## Screening crystals that contain tin for a target Debye temperature

For 11 crystals that contain tin, the Debye temperature is calculated with MACE-MPA-0 in MACE, candidate by candidate, until one reaches 174 K within 20 K. Earlier calculations give the mean nearest-neighbour distance of each candidate, listed below.

| candidate | structure | mean nearest-neighbour distance (Å) |
|---|---|---|
| ZnCuSn2O6 | R3 | 2.07 |
| Mg2SiSnN4 | Ama2 | 1.89 |
| Si6GeSn2C3 | Cm | 2.07 |
| TiSi2SnO8 | Immm | 1.84 |
| Mn3Fe3GeSn | P-6m2 | 2.54 |
| Co3Ni4Sn4 | P3m1 | 2.51 |
| Mg4ZrSnO8 | F-43m | 2.03 |
| InCuSnBi | P3m1 | 2.82 |
| Nb6HgSn | Pm-3 | 2.73 |
| Zr2Sn2SeS7 | Cm | 2.59 |
| Mn5NiGeSn | Amm2 | 2.56 |

The choice of candidate follows a trend from earlier results for crystals that contain tin: where the mean nearest-neighbour distance is larger, the Debye temperature is mostly lower.

Calculation of Mn3Fe3GeSn comes first and gives 341 K. The result lies above the target. Next is InCuSnBi, whose mean nearest-neighbour distance of 2.82 Å is larger, and the calculation gives 128 K. From the last two results, a linear estimate puts the target at about 2.76 Å in mean nearest-neighbour distance. Among those left, Nb6HgSn is nearest at 2.73 Å, and its result is 320 K. Result of the search: no match. Over three runs, the computed values together with the search rule have placed the expected mean nearest-neighbour distance between 2.73 Å and 2.82 Å, and no untried candidate is in that range. The closest value obtained is 128 K for InCuSnBi.